For La2Ti3ZnO10 (I-4m2), the aim is to locate the pressure at which the lattice parameter c equals 25.5771 Å within 0.0900 Å. The runs below were done with PET-OMat-S in UPET. Calculations for this entry are available only at 0, 4, 8 and 12 GPa.

A first calculation at 0 GPa returns 27.4005 Å. So far the result is too high. It is known that pressure usually shortens the lattice parameters, so 8 GPa is the natural next step, and it gives 26.2307 Å. A straight line through the last two runs reaches the target at about 12.5 GPa. The nearest available setting is 12 GPa, which gives 25.5513 Å. This result lies within the tolerance, and the search ends.